We have 11 crystals that contain carbon and want one whose density of states near the Fermi level is 0.30 states/eV per atom, give or take 0.01 states/eV per atom. The density of states near the Fermi level is calculated with vdW-DF2 in SIESTA, one candidate at a time. Before these calculations, we relaxed all structures with r2SCAN.

Here is the mean atomic mass of each candidate, which we already know:

\begin{tabular}{lrr}
\hline
candidate & structure & mean atomic mass (u) \\
\hline
Ti4C3 & Cmmm & 33 \\
HfTaWC & P-6m2 & 139 \\
HfNb2C3 & P-3m1 & 67 \\
HfV2C3 & P-3m1 & 53 \\
Mo4C3 & Cmmm & 60 \\
W4C3 & Cmmm & 110 \\
Si5C3 & Pm & 22 \\
HfMo2C3 & P-3m1 & 68 \\
HfW2C3 & P-3m1 & 97 \\
Si3C & Fmm2 & 24 \\
HfTi4C2N3 & R3m & 44 \\
\hline
\end{tabular}

In earlier results for crystals that contain carbon, those with a higher mean atomic mass have tended to show a higher density of states near the Fermi level, and we use that to choose the next candidate.

1. First up is HfW2C3, with a density of states near the Fermi level of 0.46 states/eV per atom.
2. To bring the value down to the target, we chose a crystal with a lower mean atomic mass, namely HfNb2C3 at 67 u. The result is 0.31 states/eV per atom.

With 0.31 states/eV per atom, HfNb2C3 meets the target, and the search ends after two runs.